This section searches 17 crystals that contain oxygen for one with a volume per atom of 18.2 Å³, within 0.3 Å³, calculating one candidate at a time with PBE+U in VASP 6.6.1. Already available for all candidates is the mean atomic mass, listed here.

| candidate | structure | mean atomic mass (u) |
|---|---|---|
| GdTeO3F | P-1 | 58.64 |
| Rb2K2Ni2O5 | P2_1/c | 40.59 |
| Sr2FeOsO6 | I4/mmm | 51.73 |
| VMnFeO6 | P4_2nm | 28.64 |
| CrCu2GeO5 | P4/nmm | 36.86 |
| Mn3CdCo4O12 | Im-3 | 35.25 |
| RbNiPbO4 | Pnma | 59.34 |
| TiCo2O5 | Cmcm | 30.72 |
| Sr3V2CoO9 | P-3m1 | 37.84 |
| CaLaCo3O7 | P2_1 | 38.98 |
| Li4In3FeO8 | C2/m | 34.75 |
| Cs2VW5O18 | Cmmm | 58.61 |
| MnAgGeO4 | P6_222 | 42.78 |
| Ba2SrMn3O9 | P6_3/mmc | 44.74 |
| Cr4Sb2O9 | Pbam | 39.70 |
| Ba2SrNi2O5 | Immm | 55.97 |
| CdNi2S2O10 | Fddd | 30.26 |

Earlier results for crystals that contain oxygen show that those with a higher mean atomic mass mostly also have a larger volume per atom. This guides the choice of candidates. The first candidate is Cr4Sb2O9, with a volume per atom of 13.5 Å³. The next candidate, Ba2SrNi2O5, has a higher mean atomic mass (55.97 u), as the last result was too low. It gives 16.1 Å³. For GdTeO3F, chosen for its higher mean atomic mass of 58.64 u after a result that was too low, the calculation gives 18.4 Å³. That is close enough to 18.2 Å³, so the search stops after three runs.